For Zn2CdHgTe4 (Cm), we search for the biaxial strain in the (001) plane that gives a density of 6.25 g/cm³ within 0.01 g/cm³. The runs use r2SCAN in VASP. Calculations are available only at -1, -0.5, 0, +0.5 and +1 %.

A first run at 0 % yields 6.21 g/cm³.

The current result is too low. It is known that stretching a crystal usually lowers its density. The search therefore moves to -0.5 %, which gives 6.24 g/cm³.

This value is close enough to 6.25 g/cm³. The search is complete after two runs.